Here the task was to find, among 15 crystals that contain gallium, a crystal with a longitudinal speed of sound of 4.4 km/s (tolerance 0.2 km/s). We worked through them one by one with SevenNet-l3i5 calculations in SevenNet. This was the mean atomic mass we already knew for each candidate:

```
candidate            mean atomic mass (u)
GaAlAs2 (P-4m2)                        62
AlGa3O6 (R3)                           33
Mg2AlGa3O8 (R-3m)                      29
Mg2GaAgS4 (Pmn2_1)                     44
GaInP2 (P3m1)                          62
LiGaSe2 (Ima2)                         59
AlGa5PN5 (Cm)                          40
GaCdSbSe (R3m)                         96
GaInAg2O4 (P2/m)                       58
Ga2CuAuSe4 (I-4)                       89
AlGaIn4Bi4P2 (C222)                   121
Y6AlGaN8 (C2/m)                        46
AlGa4InAs6 (P3m1)                      73
ScGaN2 (P3m1)                          36
GaCo2As (P2_1)                         66
```

For crystals that contain gallium, earlier results suggested that when the mean atomic mass was higher, the longitudinal speed of sound was mostly lower. That steered the choice.

Our first calculation was for AlGaIn4Bi4P2 and gave a longitudinal speed of sound of 3.2 km/s.

Since the result was below the target, we moved to a lower mean atomic mass and took GaCdSbSe (96 u), which gave 3.3 km/s.

The value was too low. Next came AlGa4InAs6, a crystal with a lower mean atomic mass (73 u), and it gave 4.3 km/s.

So this was the crystal we had been looking for.